The task: find, among 11 crystals of three elements, a crystal whose minimum direct gap is 2.769 eV, within 0.100 eV. Each candidate gets its own B3LYP calculation in PySCF. PBEsol supplies the relaxed structures on which these calculations rest.

For each candidate, the table gives the known mean atomic mass.

| candidate | structure | mean atomic mass (u) |
|---|---|---|
| Cd2HgSe3 | P3m1 | 110.4 |
| Cd2TeSe | P3m1 | 107.8 |
| Cd2HgS3 | P3m1 | 86.9 |
| Al2AsP | P-4m2 | 40.0 |
| ScCuS2 | P3m1 | 43.2 |
| Cd2HgTe3 | P3m1 | 134.7 |
| LaAlO3 | P3m1 | 42.8 |
| RbAlH4 | I-4m2 | 19.4 |
| GaAlP2 | P-4m2 | 39.7 |
| ZrCoBi | half-Heusler | 119.7 |
| HgCdSe2 | P-4m2 | 117.7 |

The choice follows a trend seen in earlier results for crystals of three elements. Those with a higher mean atomic mass mostly have a smaller minimum direct gap.

1. We start with Cd2HgTe3, whose minimum direct gap comes out at 1.211 eV.
2. We need a higher value, so we choose Cd2HgS3, with a lower mean atomic mass of 86.9 u. Its result is 1.572 eV.
3. The value is too low. Next comes ScCuS2, whose mean atomic mass of 43.2 u is lower, and it gives 2.834 eV.

This crystal meets the requirement, and we end the search.